At which strain along [010] under uniaxial stress does the density of Sr2TaAlO6 (C2/m) come to 6.71 g/cm³, within 0.01 g/cm³? Calculations with PBEsol in VASP give the answer. Keep in mind that runs exist for -1.5, 0, +1.5 and +3 % only.

At 0 %, the first run gives 6.77 g/cm³. At this point the result is too high. It is known that stretching a crystal usually lowers its density. The search therefore continues with +1.5 %, and the value becomes 6.71 g/cm³. This is within the tolerance, so the search stops here.